Calculations with LDA in CP2K 2026.2 are used to identify which of 11 crystals that contain aluminium has a band gap of 2.69 eV, to within 0.10 eV. They are done one candidate at a time. Values of the mean nearest-neighbour distance from earlier calculations are available for all candidates and are listed below.

```
candidate   structure  mean nearest-neighbour distance (Å)
AlN         rock salt                                2.002
YAl3       Cu3Au type                                2.953
AlCo            P2_13                                2.329
YAlBN3           P3m1                                1.775
AlNi3      Cu3Au type                                2.458
Al3Ga2Sb5          C2                                2.630
GaAlN2         P4/mmm                                2.056
TiAl2          I4/mmm                                2.750
AlSbPN            R3m                                2.116
LaAl2BiO6    P4_2/mcm                                2.004
ScAl2InS6          Cm                                2.342
```

In earlier results for crystals that contain aluminium, the mean nearest-neighbour distance and the band gap mostly move in opposite directions: a larger mean nearest-neighbour distance goes with a smaller band gap. This is used to select the next candidate. The search opens with AlN. Its band gap is 4.60 eV. Since the value lies above the target, AlNi3 follows, with its larger mean nearest-neighbour distance of 2.458 Å. It yields 0.00 eV. From the last two results, a linear estimate places the target near a mean nearest-neighbour distance of 2.191 Å. AlSbPN, with 2.116 Å, is the nearest candidate left and gives 0.00 eV. Too low. We move to a smaller mean nearest-neighbour distance and take LaAl2BiO6, whose mean nearest-neighbour distance is 2.004 Å. The result is 2.73 eV. With this value the target of 2.69 eV is met within the tolerance, and this crystal is taken as the one sought.